## Maximum zone-centre phonon frequency without LO shift across crystals of space group P4/mmm: finding a suitable candidate

We look among 9 crystals of space group P4/mmm for one with a maximum zone-centre phonon frequency without LO shift of 295.14 cm⁻¹, to within 20.00 cm⁻¹. Each candidate is calculated separately with PET-OMat-S in UPET. Previous calculations provide the volume per atom for every candidate:

| candidate | volume per atom (Å³) |
|---|---|
| Ti2VMoSi8 | 13.8 |
| Mn6ZnGeC2 | 11.1 |
| Sc3GaN4 | 11.2 |
| Pd2SiGe | 15.4 |
| TaAl2Ru3 | 14.5 |
| Mn5Co4Pt | 12.3 |
| In4CoPd | 21.2 |
| NaBiS2 | 23.3 |
| NiRuGe2 | 13.5 |

Earlier results for crystals of space group P4/mmm show that those with a larger volume per atom mostly have a lower maximum zone-centre phonon frequency without LO shift. We use this to guide the choice of the next candidate.

1. The calculation for Mn6ZnGeC2, our first candidate, returns 704.99 cm⁻¹.
2. Since the value is too high, the next choice is In4CoPd, whose volume per atom of 21.2 Å³ is larger. It yields 178.10 cm⁻¹.
3. That is below the target, so the next candidate should have a smaller volume per atom: Pd2SiGe, whose volume per atom is 15.4 Å³. It gives 280.81 cm⁻¹.

This crystal falls within the tolerance of the target, so the search ends with it.